**Finding the pressure at which In2AgAu2 (P3m1) attains a chosen lattice parameter c**

The aim here is to find at which pressure the lattice parameter c of In2AgAu2 (P3m1) comes to 24.582 Å, within 0.040 Å. I answer this with PBE+D3(BJ) calculations in VASP. Calculations can be carried out only at the following settings: 0, 2, 4 and 6 GPa.

The first run, at 6 GPa, gave 24.416 Å. Given that pressure usually shortens the lattice parameters, and that the value so far was too low, the appropriate next setting was 2 GPa. At this setting I found 24.841 Å. From a linear estimate through the last two points, the target should lie at roughly 4.4 GPa. I chose 4 GPa as the nearest available setting, which gave 24.601 Å. This lies within the tolerance around the target of 24.582 Å, so I ended the search after three runs.

For reference, I give every run in the following table, in the order in which it was performed.

| pressure (GPa) | c (Å) |
|---|---|
| 6 | 24.416 |
| 2 | 24.841 |
| 4 | 24.601 |